Using r2SCAN in the unnamed code, I searched for the strain along [1-100] under uniaxial stress at which the maximum zone-centre phonon frequency without LO shift of AlAgS2 (P3m1) equals 444.81 cm⁻¹, within a tolerance of 0.50 cm⁻¹. Runs are possible only at the following settings: -1, 0, +1 and +2 %.

The starting point was −1 %, where the result was 448.34 cm⁻¹. With the extreme setting of the first run giving too high a result, every remaining candidate lay on a single side of it. Of these, +1 % was tried next, and the calculation returned 441.78 cm⁻¹. A linear estimate from the last two runs places the target at about +0.1 %. I ran the nearest available setting, 0 %, and obtained 444.74 cm⁻¹. With this result the target is met within the tolerance, after three runs.